Target: a Poisson's ratio of 0.2577 for HfNiSn (half-Heusler), with a tolerance of 0.0005. We vary the share of Sn replaced by Ge and calculate each case with PBEsol in VASP 6.6.1. Any run has to use one of 0, 25, 50, 75 and 100 %. Settings in between are not available.

We start at 50 % and get 0.2546. This is below the target, and one run is not enough to know which way to move. At 0 % the result is 0.2499. Drawing a line through the last two points puts the target near 83 %. We take 75 %, the closest option, and get 0.2579. That is within the tolerance, so the search stops here.

The table below lists every run described above, in the order they were made.

```
share replaced (%)  Poisson's ratio
50                           0.2546
0                            0.2499
75                           0.2579
```